Question: which of 8 crystals of space group Pmm2 has a density of 5.19 g/cm³, within 0.10 g/cm³? We calculate the density one candidate at a time, using r2SCAN in the unnamed code. Known values of mean atomic mass for the candidates:

```
candidate   mean atomic mass (u)
HfTi2VN4                    47.6
Zr3TiO8                     37.5
AlBPN                       20.7
NiPdSi2                     55.3
Al2GaInN4                   36.8
AlGa2InSb4                  96.0
BaZr2PbO6                   62.3
ZrHfPb2O6                   78.0
```

Earlier results for crystals of space group Pmm2 show a trend. Those with a higher mean atomic mass mostly have a higher density. We use this to guide the choice.

First up is Zr3TiO8, with a density of 5.65 g/cm³. The result is above the target. The next candidate should have a lower mean atomic mass. We take Al2GaInN4, whose mean atomic mass is 36.8 u, and get 5.18 g/cm³. The result is close enough to the target. So this crystal is the one we wanted.